We search 11 crystals that contain iodine for an elastic constant C13 of 8.6 GPa, within 0.7 GPa. One candidate is calculated at a time, with PBE+D3(BJ) in GPAW 26.7.0.

The table lists the volume per atom of each candidate from earlier calculations.

```
candidate          volume per atom (Å³)
CdHgI4 (P-4m2)                     40.4
NiICl (R3m)                        23.9
RhAsI (P3m1)                       22.2
LiAlI4 (P-4m2)                     33.2
SbI3 (P-31m)                       40.5
MgI2 (R-3m)                        33.6
TiPbI6 (R3)                        38.3
Mg2PI (R3m)                        29.0
ZrPI (P3m1)                        26.3
BiI3 (P-31m)                       42.4
CdHgI2Br2 (P-4m2)                  36.7
```

The choice follows a trend seen in earlier results for crystals that contain iodine. When the volume per atom is larger, the elastic constant C13 is mostly lower.

The search begins with NiICl, which gives 10.1 GPa. This is too high. So a crystal with a larger volume per atom is next: ZrPI, with 26.3 Å³. It gives 8.4 GPa. This is the crystal the search looked for.